Searching among crystals that contain carbon for a given shear modulus

Among 10 crystals that contain carbon, the aim was to find one with a shear modulus of 85 GPa, within 2 GPa. Each candidate was calculated separately with SevenNet-0 in SevenNet. Earlier calculations had given the formation energy for each candidate, as shown in the following table.

```
candidate	formation energy (eV/atom)
ZrHfAsC (P4/mmm)	-0.5856
Nb4BTe2C (P-3m1)	-0.5471
Ta5NbC6 (P-6)	-0.2016
Co3NiC2 (Pm)	0.0468
Si2Sn2C (R3m)	0.6262
SiCO4 (F-43m)	-1.7385
TiTaNbC3 (P-3m1)	-0.7245
Ta3NbCr2C6 (P3)	0.0263
ZrSi4Ge4SnC2 (Pmm2)	0.1658
TaNbC2 (P-6)	-0.1592
```

Among crystals that contain carbon, a higher formation energy had mostly come with a lower shear modulus in earlier results, so this trend was followed when picking candidates.

The first calculation was for ZrSi4Ge4SnC2, and the result was 26 GPa. This was too low, so a crystal with a lower formation energy was chosen next: TiTaNbC3, whose formation energy was -0.7245 eV/atom. It gave 132 GPa. A straight line through the last two results put the target at a formation energy of about -0.3297 eV/atom. Of the remaining candidates, Ta5NbC6 came closest, with -0.2016 eV/atom, and it gave 82 GPa. Because the result was too low, the search turned to a lower formation energy. Nb4BTe2C, with a formation energy of -0.5471 eV/atom, gave 52 GPa. The result for Nb4BTe2C moved away from the target, against the rule of thumb, which showed that the formation energy was not all that mattered. The search continued. To bring the value up, a candidate with a lower formation energy was needed. The choice was ZrHfAsC, at -0.5856 eV/atom, and its result was 84 GPa. This was the crystal that was being looked for, so the search ended.